Screening of crystals that contain aluminium by effective hole mass

The task is to find which of 12 crystals that contain aluminium has an effective hole mass of 0.532 mₑ, within 0.040 mₑ. The effective hole mass is calculated for one candidate at a time with PBE in SIESTA. Prior to these calculations, all structures had been relaxed using PBEsol.

For each candidate, the band gap is available from earlier work and is summarised here.

```
candidate           band gap (eV)
SrHfAl2O6 (I-42m)            3.29
AlHO2 (Pa-3)                 5.48
AlGa4SbAs4 (Cm)              0.50
AlInAs2 (F-43m)              0.81
Y2AlIn2N5 (R-3m)             1.42
Sc5AlIn2N8 (P2)              1.31
CaZrAl2O6 (R32)              3.72
Y2ScAlGa4N8 (P3m1)           1.95
SrHfAl2O6 (P4/mmm)           2.18
Al2GaInSbAs3 (P1)            0.75
LiLu4AlS8 (F-43m)            1.04
Al6AsP5 (Pm)                 1.37
```

The choice is guided by a trend seen in earlier results for crystals that contain aluminium: where the band gap is larger, the effective hole mass is mostly larger as well.

1. First, SrHfAl2O6 (P4/mmm) was calculated, giving 0.828 mₑ.
2. As the value is too high, the search moved to a smaller band gap, choosing LiLu4AlS8 (1.04 eV). The calculation gave 0.544 mₑ.

This identifies the crystal in question, and no further candidates were examined.